Dependence of the density of MgAl2SnO6 (R32) on pressure

To locate the pressure that brings the density of MgAl2SnO6 (R32) to 5.28 g/cm³ (tolerance 0.02 g/cm³), we carried out a series of PBEsol calculations with the unnamed plane-wave code. Calculations are available only at the following settings: 0, 4, 8 and 12 GPa.

An initial calculation at 0 GPa yields 5.08 g/cm³. It is known that pressure raises the density. As the value so far was too low, the search moved to 8 GPa, where the result was 5.29 g/cm³. This agrees with the target of 5.28 g/cm³ within the tolerance, and the search ends after two runs.